### Density of Zn3CdTe4 (Cm) as a function of biaxial strain in the (001) plane

For Zn3CdTe4 (Cm), we searched for the biaxial strain in the (001) plane at which the density equals 5.50 g/cm³ to within 0.01 g/cm³, using PET-OMat-S as implemented in UPET. The setting can take only the values -2.25, -1.5, -0.75 and 0 %, and no other values were available for the calculations.

The search begins at 0 %, with a result of 5.46 g/cm³. Our value is too low. We know that stretching a crystal usually lowers its density, so the next setting to try is -1.5 %, and it yields 5.54 g/cm³. The linear estimate based on the last two runs is about -0.75 %. At -0.75 %, the nearest setting available, the result is 5.50 g/cm³. That result lies within the tolerance, so the search stops after three runs.